The biaxial strain in the (0001) plane at which the volume per atom of Mo2TeSe3 (P3m1) reaches 21.31 Å³, within 0.05 Å³, is sought. It is determined by calculations with PET-MAD-S 1.6+D3(BJ) in UPET. Runs are limited to the following settings: -1.6, -0.8, 0, +0.8 and +1.6 %.

The first run, at 0 %, gives 21.81 Å³.

The current value being too high, the next setting is taken on the side indicated by the fact that stretching a crystal usually gives it more volume. At -1.6 %, 21.30 Å³ is found.

The target of 21.31 Å³ is thus reached within the tolerance, and the search ends here.

Interpolating between the runs, a value of exactly 21.31 Å³ is expected at about -1.569 %.